## The biaxial strain in the (010) plane at which MgSbF5 (P2_1/c) reaches a target minimum direct gap

At which biaxial strain in the (010) plane does the minimum direct gap of MgSbF5 (P2_1/c) reach 5.58 eV, within 0.01 eV? HSE06@PBE calculations in GPAW 26.7.0 answer this. We take the crystal structures from an earlier relaxation with PBE. The set of possible settings consists of -0.8, 0, +0.8 and +1.6 % and nothing in between.

We begin with 0 %. The result is 5.55 eV. That is too low, and one run does not show which way to go, so we try +0.8 %. It gives 5.60 eV. No available setting meets the tolerance. The neighbours 0 % and +0.8 % bracket the target 5.58 eV, and +0.8 % comes closest with 5.60 eV. Linear interpolation between them puts the target at about +0.48 %.